Mean nearest-neighbour distance of Ge3Sn (P-4m2) as a function of biaxial strain in the (100) plane

The biaxial strain in the (100) plane at which the mean nearest-neighbour distance of Ge3Sn (P-4m2) equals 2.5213 Å, to within 0.0020 Å, is found by calculations in VASP with rSCAN. Runs can be carried out at -2, -1, 0, +1 and +2 % and at no other setting.

The search begins at +1 %, where the value is 2.5449 Å. With the value too high, the next setting is chosen on the side indicated by physics: stretching a crystal usually moves its atoms apart. This gives -1 %, with the result 2.5200 Å. The tolerance is met, so no further run is needed.